Here we search for the pressure that gives LaInSb (I4_1md) a lattice parameter a of 4.337 Å, within 0.003 Å, using PBE in SIESTA 5.4.2. Only the settings 0, 0.5, 1, 1.5 and 2 GPa are available for runs.

A first run at 0 GPa gives 4.365 Å.
The current value is too high. Since pressure usually shortens the lattice parameters, we choose 0.5 GPa, and the result is 4.350 Å.
Draw a straight line through the last two results: it hits the target near 0.93 GPa. The nearest setting we can use is 1 GPa, and it gives 4.336 Å.
This is within the tolerance, so the search stops here.